Finding the biaxial strain in the (0001) plane that gives Y2Ge2Te5 (P-3m1) a target maximum zone-centre phonon frequency without LO shift

We determine, through calculations with rVV10 in the unnamed code, the biaxial strain in the (0001) plane at which the maximum zone-centre phonon frequency without LO shift of Y2Ge2Te5 (P-3m1) equals 184.4 cm⁻¹ within 0.6 cm⁻¹. Only the settings -1.5, -0.75, 0, +0.75 and +1.5 % were available for the calculations, and any answer must be drawn from them.

A first calculation at +1.5 % gives 174.8 cm⁻¹.

With the first run at a limit of the range and its value too low, the search could move in one direction only. It turned next to 0 %, and the result was 181.3 cm⁻¹.

From the last two runs, a linear estimate puts the target at roughly −0.72 %. At −0.75 %, the closest setting available, the result is 184.5 cm⁻¹.

The value is therefore acceptable, and the search concludes after three runs in total.